Calculations with GLLB-SC, run in GPAW, are used to find the biaxial strain in its plane that gives PtSnSe2S2 (single layer) a band gap of 1.622 eV within 0.020 eV. The structures used were those relaxed previously with PBEsol, a separate method. Runs can be carried out at the following settings only: 0, +1.5, +3 and +4.5 %.

The search begins at 0 %, with a result of 1.359 eV.
The first value, obtained at the extreme setting, falls short of the target. Only one side is left open, and the next run, with +1.5 %, gives 1.497 eV.
A straight line through the last two runs reaches the target at about +2.9 %. The nearest setting available is +3 %, which gives 1.617 eV.
This value meets the tolerance, and no further runs are needed.